This section determines the number of layers at which the minimum direct gap of AlCl3 (C2/m) reaches 5.43 eV, within 0.01 eV. The answer is obtained from PBE+rVV10L calculations in VASP 6.6.1. The calculations used structures previously relaxed with r2SCAN+D3(BJ). The available runs are restricted to the settings 1, 2, 3 and 4 layers.

The search starts at 1 layer, where the result is 5.61 eV.

Because the initial run was made at the extreme setting and its value was too high, the search could continue in one direction only. At 2 layers the value is 5.43 eV.

This meets the target within the tolerance, and the search is concluded.